I sought the share of Bi replaced by Mg at which the mean nearest-neighbour distance of LiBi (P4/mmm) reaches 3.08 Å within 0.01 Å, using PBEsol calculations in SIESTA. Calculations can be carried out only at the following settings: 0, 50, 75 and 100 %.

The initial calculation at 75 % resulted in 2.97 Å.

With the result below the target and no direction yet known, I tried 50 % next, which gave 3.08 Å.

With this value inside the tolerance, I stopped the search after two runs in total.